**Finding the pressure at which ScInCdO4 (R3m) reaches a target minimum direct gap**

Which pressure gives ScInCdO4 (R3m) a minimum direct gap of 1.344 eV, within 0.008 eV? Runs with PBEsol in VASP are carried out until this is settled. The setup permits calculations at 0, 2.5, 5, 7.5 and 10 GPa, and no other values can be chosen.

Starting at 0 GPa, the value comes out as 1.255 eV. An extreme setting was tried first. Its result falls short of the target, which leaves settings on one side only. Next: 2.5 GPa, with 1.300 eV.

From the last two runs, a linear estimate gives about 4.9 GPa. The next run is made at 5 GPa, the setting closest to it, with the result 1.343 eV. With this value the target of 1.344 eV is met within the tolerance, and the search is finished.